**Crystals of space group C2/m screened for a given minimum direct gap**

This search went through 15 crystals of space group C2/m to find one with a minimum direct gap of 2.811 eV, within 0.200 eV, with the minimum direct gap obtained for each candidate in turn from r2SCAN calculations in VASP 6.6.1.

Earlier calculations had given the mean nearest-neighbour distance for every candidate. The values were as follows.

```
candidate  mean nearest-neighbour distance (Å)
Sr2HfPbO6                                2.162
LiAsSe2                                  2.483
MgH4Cl2O2                                1.364
Sr2HfTiO6                                2.095
In2Ge2O7                                 1.818
NaCu7O4                                  1.862
Mg3ZnS4                                  2.566
Pb4TeSe2S                                3.072
Mg4Te2SeS                                2.758
Li2AlGaO4                                1.971
HfSi3O8                                  1.805
RbAu3S2                                  2.487
Y2Sc3N5                                  2.262
YSc5N6                                   2.255
Nb8Ag2O21                                1.969
```

Earlier results for crystals of space group C2/m showed that those with a larger mean nearest-neighbour distance mostly had a smaller minimum direct gap, and this guided the choice of candidates.

We started with HfSi3O8, which gave 4.120 eV. With the result too high, we chose Sr2HfTiO6, whose mean nearest-neighbour distance of 2.095 Å was larger. Its calculation gave 3.160 eV. The last two results, joined by a straight line, suggested a mean nearest-neighbour distance of about 2.200 Å. The next run was therefore for Sr2HfPbO6, at 2.162 Å, and gave 2.769 eV. This was the crystal we had been looking for, and the search ended there.